Tuning the in-plane stress of AlGa6SbAs6 (Cm) through the biaxial strain in the (001) plane

Calculations with PET-OMat-S in UPET 0.3.1 are used to find the biaxial strain in the (001) plane at which AlGa6SbAs6 (Cm) has an in-plane stress of −1.03 GPa, to within 0.20 GPa. The choice is limited to -1.6, -0.8, +0.8 and +1.6 %, because runs were possible only at these settings.

The first run, at +1.6 %, gives 1.72 GPa. Up to this point the value was too high. It is known that more stretching needs more tensile stress, so the search moved to −0.8 % and obtained −0.89 GPa. This meets the target within the tolerance, which ended the search.